Goal: find the pressure that gives F (R-3m) a minimum direct gap of 1.95 eV, to within 0.04 eV. Each run is an LDA calculation in Quantum ESPRESSO 7.5. All crystal structures had been relaxed with HSE06+D3 before these calculations. The search is limited to 0, 2, 4, 6 and 8 GPa. Runs at other settings are not possible.

At 0 GPa, the first run gives 2.73 eV.

After a first run at the end of the range that came out too high, only one direction is left. 4 GPa gives 2.19 eV.

A linear estimate from the last two runs points to about 5.8 GPa. We run the nearest setting, 6 GPa, and get 2.05 eV.

From the last two runs, a straight line hits the target at roughly 7.4 GPa. At 8 GPa, the closest setting, the result is 1.93 eV.

That matches 1.95 eV within the tolerance, and the search is done.